# Finding the pressure that gives Li (bcc) the wanted lattice parameter a

Using PBE in SIESTA, we look for the pressure at which the lattice parameter a of Li (bcc) equals 3.3467 Å to within 0.0070 Å. Keep in mind that calculations are available only at 0, 0.5, 1 and 2 GPa, so the answer has to be one of these settings.

We start at 2 GPa and obtain 3.2929 Å. So far the result is too low. Recall that pressure usually shortens the lattice parameters. Following that, we try 0.5 GPa next and obtain 3.3845 Å. The linear estimate through the last two runs is about 1.12 GPa. At 1 GPa, the nearest setting available, the result is 3.3504 Å. This is within the tolerance, so the search stops here.